Which of 10 crystals of three elements has an effective electron mass of 0.6 mₑ, within 0.1 mₑ? To find out, we calculate the effective electron mass with RPBE in VASP for one candidate after another. Before these calculations, all structures had been relaxed with PBE.

The band gap of each candidate is known from earlier calculations and is listed below.

```json
[
  {"candidate": "Cs5Ca2As3 (I4/mmm)", "band gap (eV)": 0.32},
  {"candidate": "Al6AsP5 (P31m)", "band gap (eV)": 1.99},
  {"candidate": "SiPb2O4 (I4/mmm)", "band gap (eV)": 1.41},
  {"candidate": "NaReO4 (I4_1/a)", "band gap (eV)": 3.78},
  {"candidate": "Rb2NiTe2 (Immm)", "band gap (eV)": 0.42},
  {"candidate": "CuBF4 (Cmcm)", "band gap (eV)": 2.08},
  {"candidate": "Si3SnO8 (C2)", "band gap (eV)": 3.59},
  {"candidate": "AgReO4 (I4_1/a)", "band gap (eV)": 2.50},
  {"candidate": "LiNbO3 (R-3c)", "band gap (eV)": 2.42},
  {"candidate": "ZrHf3O8 (C2/c)", "band gap (eV)": 4.46}
]
```

Among crystals of three elements, a larger band gap has mostly gone with a larger effective electron mass in earlier results. We use this to pick the next candidate. For the first candidate, NaReO4, the effective electron mass comes out as 3.2 mₑ. Since the result exceeds the target, the next choice is Cs5Ca2As3, whose band gap of 0.32 eV is smaller. It yields 0.2 mₑ. Drawing a straight line through the last two results, we expect the target near a band gap of 0.78 eV. Rb2NiTe2, with 0.42 eV, is the nearest remaining candidate and gives 0.6 mₑ. This crystal is the one the search was for. It took three runs to find it.